This section searches 10 crystals that contain aluminium for one with a minimum direct gap of 4.05 eV. A deviation of 0.10 eV is allowed. Each candidate is calculated separately with r2SCAN in VASP.

For all candidates, the mean atomic mass is already available. The following table lists it.

| candidate | structure | mean atomic mass (u) |
|---|---|---|
| AlGa2Cu3O6 | C2/m | 37.76 |
| AlGa3O6 | R3 | 33.21 |
| YAl5N6 | P4/mmm | 25.65 |
| AlGa2As2P | P3m1 | 57.87 |
| Rb2KAlF6 | Fm-3m | 35.10 |
| Sc3AlN4 | Imm2 | 27.23 |
| AlN | P6_3/mmc | 20.49 |
| Al3Ga2Sb5 | R3m | 82.92 |
| AlGaAsP | Pmm2 | 50.65 |
| Al2Ga2SbAs2P | Aem2 | 62.00 |

The choice of candidate follows earlier results. For crystals that contain aluminium, the minimum direct gap mostly falls as the mean atomic mass rises. The first candidate is Al3Ga2Sb5. Its minimum direct gap comes out as 0.89 eV. The value lies below the target. A crystal with a lower mean atomic mass is therefore next. This is AlGaAsP, at 50.65 u. The result is 1.80 eV. Since the value is too low, the search moves to a lower mean atomic mass. The next candidate is Sc3AlN4, with 27.23 u. It gives 2.31 eV. This result is too low. So the next candidate should have a lower mean atomic mass. I chose AlN, with a mean atomic mass of 20.49 u. It gives 4.09 eV. The result lies within the tolerance. This crystal is the answer, found after four runs.